Control of the band gap of Mo4Te6SeS (Pm) by the strain along [010] under uniaxial stress

Calculations with HSE06@PBE in GPAW are used to find the strain along [010] under uniaxial stress that brings the band gap of Mo4Te6SeS (Pm) to 0.973 eV, within 0.007 eV. The crystal structures were relaxed with r2SCAN+D3(BJ) beforehand. Calculations are available only at the following settings: -1, -0.5, 0, +0.5 and +1 %.

The search begins at 0 %, with a result of 0.905 eV.

The result lies below the target, and one run cannot show which way to move. The run at +1 % gives 0.840 eV.

The last two runs, joined by a straight line, meet the target at about -1.05 %. The run at -1 %, the nearest available, gives 0.974 eV.

The target of 0.973 eV is thus met within the tolerance, and the search stops here.